The search is for one of 8 crystals of space group C2/m that contain oxygen with an effective electron mass of 0.35 mₑ, give or take 0.01 mₑ. Each candidate is calculated in turn with PBEsol in VASP 6.6.1. The crystal structures were relaxed beforehand with PBE, a different method from the one used for these values.

Previous calculations provide a starting point: the band gap of each candidate, shown here.

| candidate | band gap (eV) |
|---|---|
| Lu2Si2O7 | 4.582 |
| Lu4ZrSe4O4 | 0.571 |
| Y2Si2O7 | 4.709 |
| Pb2SO5 | 3.073 |
| Ba2SO5 | 3.360 |
| HfSn3O8 | 1.638 |
| SiGeSn2O8 | 1.054 |
| In2Si2O7 | 2.618 |

Among crystals of space group C2/m that contain oxygen, a larger band gap has mostly gone together with a larger effective electron mass in earlier results. That helps decide which candidate to try.

1. Our first calculation, for HfSn3O8, gives 0.26 mₑ.
2. The value lies below the target. A crystal with a larger band gap should help, so In2Si2O7 (2.618 eV) is next, giving 0.34 mₑ.

That does it. In2Si2O7 comes out at 0.34 mₑ, meeting the target of 0.35 mₑ after two runs.